To see at which biaxial strain in the (10-10) plane NbMoN2 (P-3m1) attains a mean nearest-neighbour distance of 2.211 Å, within 0.002 Å, we run a sequence of calculations with PET-MAD-S 1.6 in UPET. The calculations are limited to a fixed set of settings, namely -2.4, -1.2, 0, +1.2 and +2.4 %, and no values in between are available.

At 0 %, the starting point, the result is 2.195 Å.

The value so far is too low. Since stretching a crystal usually moves its atoms apart, the next setting should lie on the side this indicates, and so we take +1.2 %, which gives 2.203 Å.

If we draw a straight line through the last two points, it meets the target near +2.4 %. We take +2.4 %, the closest setting we have, and obtain 2.211 Å.

That meets the tolerance, and we can stop after three runs.

It helps to have the runs side by side, so here they are in the order in which they were performed.

```json
[
  {"strain (%)": 0, "mean nearest-neighbour distance (Å)": 2.195},
  {"strain (%)": 1.2, "mean nearest-neighbour distance (Å)": 2.203},
  {"strain (%)": 2.4, "mean nearest-neighbour distance (Å)": 2.211}
]
```